Runs with LDA in CP2K are used to find the pressure at which Sc2AlGaN4 (R3m) reaches a mean nearest-neighbour distance of 2.122 Å. A deviation of up to 0.001 Å is accepted. Calculations are available only at 0, 3, 6 and 9 GPa.

The search starts at 3 GPa. The result is 2.113 Å.
A result that is too low calls for a change of setting. The change is chosen because pressure usually brings the atoms closer together. 0 GPa is taken next. It yields 2.122 Å.
This value is close enough to the target. The search is complete.